The question is which of 14 crystals that contain zinc reaches an effective electron mass of 0.668 mₑ, with a tolerance of 0.010 mₑ. Candidates are calculated individually with GLLB-SC in GPAW. The crystal structures were relaxed with PBEsol before these calculations. The table lists the band gap of each candidate, taken from earlier calculations.

| candidate | structure | band gap (eV) |
|---|---|---|
| ZnHgSnSe4 | I-4 | 1.498 |
| ZnTe | zinc blende | 2.096 |
| Zn5TeSe2S2 | Imm2 | 1.737 |
| MgZnSe2 | R3m | 2.966 |
| Zn3Se2S | P3m1 | 2.539 |
| Zn3CdTe4 | Cm | 1.752 |
| Zn2BeSeS2 | Imm2 | 4.264 |
| ZnCdHgTe3 | Imm2 | 0.779 |
| ZnCd3Te4 | P3m1 | 1.439 |
| ZrZnAl2N4 | Pm | 4.136 |
| ZnSe | zinc blende | 2.363 |
| ZnCdC2O6 | R-3 | 5.816 |
| ZnBeCd4Te4Se2 | P3m1 | 1.036 |
| Zn4TeSe2S | P-42m | 2.028 |

Among crystals that contain zinc, a larger band gap has mostly gone with a larger effective electron mass in earlier results. The choice of candidates follows this trend.

For the first candidate, ZnCd3Te4, the effective electron mass comes out as 0.099 mₑ. The value falls short of the target, so the search moves to a larger band gap. Zn2BeSeS2, at 4.264 eV, gives 0.227 mₑ. To bring the value up, ZnCdC2O6 is calculated next, with a larger band gap of 5.816 eV. It yields 0.670 mₑ. This crystal meets the target, which ends the search.